**Pressure as a means of setting the volume per atom of Zr2HfO6 (I4/mmm)**

The aim is to determine the pressure for which Zr2HfO6 (I4/mmm) attains a volume per atom of 10.494 Å³, within a tolerance of 0.010 Å³. The calculations are carried out in UPET with PET-OMAD-S. Calculations are available only at the following settings: 0, 1.5, 3 and 6 GPa.

The search begins at 0 GPa, where the result is 10.729 Å³. So far the result is too high. It is known that pressure lowers the volume per atom. The search therefore moves to 3 GPa, which yields 10.607 Å³. A linear estimate based on the last two results places the target near 5.8 GPa. The closest setting that can be used is 6 GPa, and it yields 10.493 Å³. With this result inside the tolerance, the search is complete after three runs.